To find which of 12 crystals of 5 elements has a formation energy of −2.029 eV/atom within 0.100 eV/atom, we run PBEsol calculations in VASP 6.6.1, one candidate at a time. The table below summarizes what earlier calculations give for the volume per atom of each candidate.

| candidate | volume per atom (Å³) |
|---|---|
| Al4NiCuRhRu (Pm) | 12.79 |
| TaInBiSbO8 (Cm) | 13.53 |
| Na2SiSnCO7 (P2_1/m) | 13.33 |
| Sr4ZrHf2SnO12 (P2/m) | 13.48 |
| CaMg5GeSnO2 (Amm2) | 16.56 |
| Na2Ga2SiGe3O12 (P1) | 11.26 |
| Rb2BaMgP2O8 (P-3m1) | 13.81 |
| CsRbInAgI6 (F-43m) | 39.92 |
| Al2GaInAs2P2 (Cm) | 22.75 |
| ZrHfWMoO8 (P2) | 13.31 |
| AlGaIn4Sb2As4 (P3m1) | 28.48 |
| AlIn2BSb2As2 (Amm2) | 25.57 |

For crystals of 5 elements, a larger volume per atom has mostly gone along with a higher formation energy in earlier results. That trend guides which candidate to try. We begin with Al2GaInAs2P2, whose formation energy comes out as −0.357 eV/atom. With the result above the target, we try Na2Ga2SiGe3O12, whose volume per atom of 11.26 Å³ is smaller. Its result is −2.033 eV/atom. It therefore matches the target of −2.029 eV/atom, and the search is complete.